Looking through crystals of two elements for the mean nearest-neighbour distance we are after

The search runs over 8 crystals of two elements. The target mean nearest-neighbour distance is 2.5294 Å, within 0.0100 Å. One candidate at a time gets a PBEsol calculation in GPAW.

Before any run, we have the mean atomic mass of each candidate. It is listed below.

| candidate | structure | mean atomic mass (u) |
|---|---|---|
| AuPt | CsCl type | 196.0 |
| TaNb | CsCl type | 136.9 |
| V4Zn5 | I4/mmm | 59.0 |
| SiO2 | P6_322 | 20.0 |
| Cu2Rh | I4/mmm | 76.7 |
| Al2Cu3 | C2/m | 48.9 |
| TiAl | Pnma | 37.4 |
| ZrNb2 | I4/mmm | 92.3 |

We can lean on earlier results for crystals of two elements. In those, the mean nearest-neighbour distance is mostly larger where the mean atomic mass is higher. So we pick candidates with that in mind. The first candidate is TaNb. Its mean nearest-neighbour distance comes out at 2.8372 Å. The result is too high, so the next mean atomic mass should be lower. ZrNb2 has 92.3 u. It gives 2.8331 Å. The value is above the target. Next comes a crystal with a lower mean atomic mass: Al2Cu3, at 48.9 u. Its result is 2.5257 Å. That is close enough to the target. This crystal is the one, and it took three runs to find.